**Searching crystals that contain silicon for a chosen minimum direct gap**

Among 15 crystals that contain silicon, we looked for one with a minimum direct gap of 2.23 eV, allowing 0.20 eV, and evaluated the candidates one by one with WC in FLEUR. Each structure was first relaxed with PBEsol, and these calculations started from the result.

We already had the mean atomic mass of each candidate, listed here.

```
candidate,mean atomic mass (u)
TiSi2C3 (P3m1),23
Ge2SiN4 (Imma),33
Mg2SiO4 (spinel),20
Si3Ge2SnN8 (C2/m),33
SiGe2SnO8 (Cmmm),35
SiGe (I-4m2),50
VCoSi (half-Heusler),46
FeSi (P2_13),42
SiO2 (I4_1/amd),20
ZnSiAs2 (I-42d),61
SiSnC2 (P3m1),43
HfSi2GeO8 (Cmm2),36
Si3SnO8 (C2/m),28
SiGe (Cm),50
Si3GeC4 (P3m1),26
```

The choice is guided by earlier results for crystals that contain silicon, in which a higher mean atomic mass mostly came with a smaller minimum direct gap.

1. A first calculation for SiO2 yields a minimum direct gap of 6.78 eV.
2. This is too high, so we turned to a crystal with a higher mean atomic mass: SiGe (I-4m2), whose mean atomic mass is 50 u, gives 0.47 eV.
3. The last two results, taken on a straight line, call for a mean atomic mass near 42 u, and the best match remaining, FeSi with 42 u, gives 0.17 eV.
4. The result for FeSi moved away from the target, against the rule of thumb, so the mean atomic mass is clearly not all that counts. We continued the search nonetheless. Since the result is too low, we chose Si3SnO8, whose mean atomic mass is lower at 28 u, and obtained 3.32 eV.
5. Since the result is too high, we chose SiGe2SnO8, whose mean atomic mass is higher at 35 u, and obtained 1.75 eV.
6. This is too low, so we turned to a crystal with a lower mean atomic mass: Ge2SiN4, whose mean atomic mass is 33 u, gives 2.30 eV.

With this the target of 2.23 eV is met within the tolerance, and this crystal is the answer.